### Finding the pressure that gives Si2GeN4 (Pm) a chosen lattice parameter a

The target is a lattice parameter a of 7.732 Å for Si2GeN4 (Pm). A deviation of up to 0.010 Å is acceptable. We change the pressure and calculate with PET-OMat-S in UPET 0.3.1. Keep in mind that only a few settings are available. They are 0, 5, 10 and 15 GPa.

First we try 0 GPa. We obtain 7.803 Å.
The current value is too high. Here the physics helps, since pressure usually shortens the lattice parameters. The next setting is therefore 10 GPa. It gives 7.674 Å.
A linear estimate from the last two runs points to about 5.5 GPa. We cannot use that exact value. The closest setting is 5 GPa, and it gives 7.737 Å.
This is within the tolerance. So the search stops here.